# Setting pressure so that Al5InN6 (P3m1) has the wanted change in volume per atom

CHGNet 0.3.0+D3(BJ) calculations in the chgnet package are used to find the pressure at which Al5InN6 (P3m1) has a change in volume per atom of -9.21 %, to within 0.30 %. The available settings are 5, 10, 15 and 20 GPa, and no runs can be made at other values.

First run at 10 GPa: -4.84 %. Too high. One run does not show which way to go, so a second run is made at 15 GPa: -7.17 %. From a linear estimate, the target lies at about 19.4 GPa. Running the nearest setting, 20 GPa: -9.04 %. That is near enough to -9.21 %, so the search ends after three runs.